**Finding the strain along the line at right angles to a shortest lattice vector under uniaxial stress that gives GeSnBi4Te8 (single layer) a chosen film height**

The goal is the strain along the line at right angles to a shortest lattice vector under uniaxial stress at which GeSnBi4Te8 (single layer) has a film height of 11.08 Å, to within 0.01 Å. Each run uses PET-MAD-S 1.6 in UPET. The available settings are 0, +0.75, +1.5 and +3 %. No others can be computed.

We start at +3 % and get 11.02 Å. The result is too low, and the first run sat at the edge of the range. So only one direction is left. Running +1.5 % gives 11.09 Å.

The target is 11.08 Å, and this result lies within the tolerance. We stop here. The exact value 11.08 Å would fall at roughly +1.714 %, by interpolation between runs.